# Adjustment of biaxial strain in the (001) plane for a prescribed mean nearest-neighbour distance of ScAlGaInO6 (Cm)

For ScAlGaInO6 (Cm), the biaxial strain in the (001) plane is to be found at which the mean nearest-neighbour distance equals 1.8734 Å to within 0.0006 Å. The question is answered by calculations with MACE-MPA-0, using MACE. No settings other than -1.5, -0.75, 0, +0.75 and +1.5 % were considered in the calculations.

At 0 %, the first run yields 1.8796 Å. The next run used −0.75 %, which gave 1.8765 Å. This setting was chosen on the side indicated by physics, since stretching a crystal usually moves its atoms apart and the preceding value was too high. By a linear estimate from the last two runs, the target lies at about −1.50 %. The run is made at the nearest available setting, −1.5 %, and gives 1.8737 Å. This value lies within the tolerance, so the search was concluded after three runs.